# Density of ZnO (wurtzite) as a function of share of Zn replaced by Cd

We look for the share of Zn replaced by Cd that brings the density of ZnO (wurtzite) to 6.38 g/cm³ (tolerance 0.04 g/cm³), calculating with B1WC in VASP. Runs are restricted to 0, 33.3, 50, 83.3 and 100 %, and no other settings can be requested.

The first run, at 0 %, gives 5.78 g/cm³. Since the first run already sat at the end of the range and fell short of the target, only settings on one side are left. Next is 33.3 %: 6.21 g/cm³. A linear estimate from the last two points puts the target near 46 %. We run at 50 %, the closest setting, and get 6.37 g/cm³. This matches the target of 6.38 g/cm³ within tolerance. The search stops after three runs.